The aim is to find the biaxial strain in the (100) plane at which Si3Ge3N8 (Pm) has a minimum direct gap of 3.11 eV, within 0.02 eV. Method: PBE in Quantum ESPRESSO 7.5. The available settings are -2.4, -1.2, 0, +1.2 and +2.4 %, and no others can be run.

First run: +2.4 %, result 2.79 eV. Starting at the extreme setting left a value that is too low. Every remaining setting lies on one side. The next run uses 0 % and gives 3.03 eV. A straight line through the last two runs reaches the target at about −0.8 %. The nearest available setting is −1.2 %, which gives 3.11 eV. This meets the target of 3.11 eV within the tolerance, and the search ends after three runs.

All runs described above are collected here in the order of execution.

| strain (%) | minimum direct gap (eV) |
|---|---|
| 2.4 | 2.79 |
| 0 | 3.03 |
| −1.2 | 3.11 |